Search for a prescribed band gap among crystals of space group P6_3

Using VASP 6.6.1 with HSE06, we screen 9 crystals of space group P6_3 one by one for a band gap of 4.2 eV within 0.1 eV. Before these calculations, each structure was relaxed with PBEsol.

For guidance, the mean atomic mass of each candidate is listed:

```
candidate  mean atomic mass (u)
LiIO3                        36
SiGeO4                       27
Y3AlCdS7                     53
SbBr3                        90
TiGeO4                       31
SbCl3                        57
SbI3                        126
HfTiO4                       48
GeSnO4                       43
```

Earlier results show that crystals of space group P6_3 with a higher mean atomic mass mostly have a smaller band gap. The selection follows this trend.

TiGeO4 is tried first, with a band gap of 6.1 eV.

Since the value lies above the target, we turn to Y3AlCdS7, whose mean atomic mass is higher at 53 u. It gives 3.2 eV.

Linear estimation suggests a mean atomic mass of about 45 u. Among those left, GeSnO4 (43 u) is closest, with a result of 4.3 eV.

This crystal is the one sought, and the search ends.